The question addressed here is at which biaxial strain in the (001) plane the volume per atom of ZrHf2MoO8 (P2) equals 14.05 Å³ to within 0.01 Å³. Calculations with PBE in VASP 6.6.1 are used to answer it. The available runs are restricted to the settings -0.8, 0, +0.8 and +1.6 %.

A first calculation at 0 % gives 13.97 Å³. The last value was too low. Because stretching a crystal usually gives it more volume, the search continued at +1.6 %, where the value is 14.15 Å³. A linear estimate from the last two runs places the target near +0.71 %. The closest setting available, +0.8 %, yields 14.05 Å³. This meets the target within the tolerance, and the search is concluded.